This part asks at which biaxial strain in the (100) plane the strain normal to the plane of Cd3Hg2Te5 (R3m) comes to 1.058 %, with a tolerance of 0.200 %. To answer this, calculations were run with PBE in CP2K 2026.2. It should be kept in mind that runs are possible only at -2, -1, +1 and +2 %.

At +1 %, the first calculation gives −0.919 %.

At this stage the value is too low. Since a crystal that is stretched in a plane usually gets thinner across it, the search moved to −2 %, and the calculation there gave 1.830 %.

From the last two runs, a straight line would reach the target near −1.2 %. Since the nearest available setting is −1 %, the next run uses it and gives 0.950 %.

This result is close enough to the target of 1.058 %, and the search stops after three runs.